Finding the biaxial strain in the (100) plane that gives Sn5Pb5Te4S6 (Cm) the volume per atom we want

So, for Sn5Pb5Te4S6 (Cm): which biaxial strain in the (100) plane brings its volume per atom to 29.05 Å³, to within 0.10 Å³? We'll work it out with PET-OMAD-S, using UPET. The runs are limited to -2.4, -1.2, 0, +1.2 and +2.4 %, with nothing in between.

At 0 %, the result is 27.88 Å³.

We know that stretching a crystal usually gives it more volume. With the current value too low, the sensible next step is +2.4 %, and that gives 29.11 Å³.

That's within the tolerance of the target, so we can stop here.

Interpolated between the runs, the setting for exactly 29.05 Å³ would be around +2.28 %.